For TiCu (P4/nmm), which biaxial strain in the (001) plane gives a mean nearest-neighbour distance of 2.5809 Å within 0.0020 Å? Calculations with PBEsol in GPAW 26.7.0 answer this. Runs are possible at 0, +0.75, +1.5 and +2.25 % only.

The first run is at 0 %. It gives 2.5689 Å. The last result was too low. The next step follows because stretching a crystal usually moves its atoms apart. It is +1.5 %, which gives 2.5865 Å. A linear estimate puts the target near +1.02 %. The run at +0.75 %, the nearest available, gives 2.5773 Å. No setting meets the tolerance. The target 2.5809 Å lies between the results for +0.75 % and +1.5 %, two neighbouring settings. Neither is close enough. The nearest is +0.75 %, with 2.5773 Å. A straight line between the two results reaches the target at about +1.04 %.